## Strain along [001] under uniaxial stress at which GaNi2Bi (Pmn2_1) attains the wanted transverse strain

Sought is the strain along [001] under uniaxial stress at which GaNi2Bi (Pmn2_1) has a transverse strain of 0.6 %, within 0.1 %. Calculations with PBE in VASP 6.6.1 are used. Results can be obtained at -1.5, -0.75, +0.75 and +1.5 % and at no intermediate or additional settings.

Starting at +1.5 %, the result is -0.6 %. It is known that a crystal that is stretched in one direction usually shrinks across it. With the current value too low, +0.75 % was therefore chosen next, and -0.3 % was obtained. A straight line through the last two runs reaches the target at about -1.50 %. The nearest available setting is -1.5 %, which gives 0.6 %. This result lies within the tolerance of the target value, so no further runs were made.